To find which of 9 crystals of four elements has a transverse speed of sound of 3.011 km/s within 0.070 km/s, I calculated the transverse speed of sound for one candidate at a time with PET-OMat-S in UPET.

The table below gives the known mean atomic mass of each candidate.

```
candidate    structure  mean atomic mass (u)
Al4SbAs2P         Cmmm                  51.3
Fe2Ni2Pt3Ir       Pmmm                 125.8
Ca3Ag3Sb2P         P-6                  79.8
SiGe4SnN8          R3m                  39.2
Hf2TaSiC2         P3m1                  98.3
PtSn3Se7S           Cm                  94.7
Cu3Au4PdSn4       C2/m                 130.0
MnFe2Ni6Pd3       Pmm2                  69.8
CoCuAuSn          P3m1                 109.5
```

Earlier results for crystals of four elements show that those with a higher mean atomic mass mostly have a lower transverse speed of sound. That is a useful guide when choosing the next candidate. I started with Ca3Ag3Sb2P, which gives 2.287 km/s. To bring the value up, the next candidate needs a lower mean atomic mass. That is Al4SbAs2P, with 51.3 u, which gives 2.696 km/s. We are below the target, so I chose SiGe4SnN8, which has a lower mean atomic mass (39.2 u). The calculation gives 4.972 km/s. Here is where things stand after three runs: no match. The rule we searched by, together with what the runs gave, puts the mean atomic mass of the wanted crystal somewhere from 39.2 u to 51.3 u. None of the remaining untried candidates sits in that range. Of everything computed, Al4SbAs2P came nearest, with 2.696 km/s.